### Which of the crystals that contain aluminium reaches the wanted density

The aim here is to find which of 12 crystals that contain aluminium has a density of 3.80 g/cm³ within 0.20 g/cm³, calculating the density with PET-OMAD-S in UPET for one candidate at a time. The following table gives the known mean atomic mass of each candidate.

```
candidate    structure  mean atomic mass (u)
Al5As2P2N          R3m                    36
Y3Al3In2N8          Cm                    43
Al3Cu             R-3m                    36
Al8Cu4AgIr3         Cm                    72
BaZrAl2O6          R32                    38
Al3PN2            P3m1                    23
Al2CdTe2Se2         C2                    83
Al3CuPtRu         Pmmm                    73
VAlO4           I4_1/a                    24
Al2InP2N         I-4m2                    41
AlBP2             C2/m                    25
GaAlN2          Pca2_1                    31
```

Earlier results for crystals that contain aluminium show that those with a higher mean atomic mass mostly have a higher density, and this guided the choice of candidates. Al3CuPtRu is taken first, and its density comes to 7.69 g/cm³. To bring the value down, the search moves to a lower mean atomic mass and takes GaAlN2 (31 u), which gives 4.74 g/cm³. Being too high, the result leads to VAlO4, a candidate with a lower mean atomic mass of 24 u. Its calculation gives 3.86 g/cm³. This is the crystal that was sought, and the search ends here.